The question here is which of the 10 crystals of four elements comes to a bulk modulus of 190.22 GPa, to within 10.00 GPa. Calculations are done one candidate at a time, with r2SCAN in the unnamed code. For each candidate, the volume per atom is already known from earlier calculations and is given here.

| candidate | structure | volume per atom (Å³) |
|---|---|---|
| Sr2Ca2Bi2O | Imm2 | 29.436 |
| In2Ag2SeS3 | C2 | 25.411 |
| ZnAl2SiAs4 | I-42m | 22.183 |
| TaRuWMo | F-43m | 15.664 |
| ZrTiPb2O6 | R3m | 13.524 |
| Li6AsPO8 | Pm | 9.964 |
| BaSrAsCl | P4/mmm | 33.019 |
| LiLuRhSb | F-43m | 17.412 |
| MgZn3C4N8 | R-3m | 10.656 |
| TiNbCN | P4/mmm | 10.415 |

Among crystals of four elements, a larger volume per atom has mostly gone with a lower bulk modulus in earlier results. The search used this as a guide. First candidate: TiNbCN, 301.23 GPa. To bring the value down, a candidate with a larger volume per atom is needed. ZnAl2SiAs4, whose volume per atom is 22.183 Å³, gives 76.35 GPa. Draw a straight line through the last two results. It reaches the target near a volume per atom of 16.224 Å³. The closest remaining candidate is TaRuWMo (15.664 Å³), and it gives 283.42 GPa. Taking the last two results as points on a straight line places the target at a volume per atom near 18.598 Å³. With 17.412 Å³, LiLuRhSb is the nearest remaining candidate. It gives 110.39 GPa. The search was closed at this point. Its rule, together with the values found so far, narrows the volume per atom of the crystal sought to between 15.664 Å³ and 17.412 Å³. None of the candidates still untried lies within that range, and the closest result remains LiLuRhSb's, at 110.39 GPa.